Runs with PET-OMAD-S in UPET 0.3.1 determine at which biaxial strain in the (11-20) plane the density of AuSbTe2 (R3m) equals 9.036 g/cm³, within 0.020 g/cm³. The search is limited to the settings -4.5, -3, -1.5 and 0 %.

The search begins at -1.5 %, with a result of 9.160 g/cm³. The value so far is too high. Since stretching a crystal usually lowers its density, the search moves to 0 %, which gives 9.046 g/cm³. With the result inside the tolerance around the target of 9.036 g/cm³, the search finishes after two runs.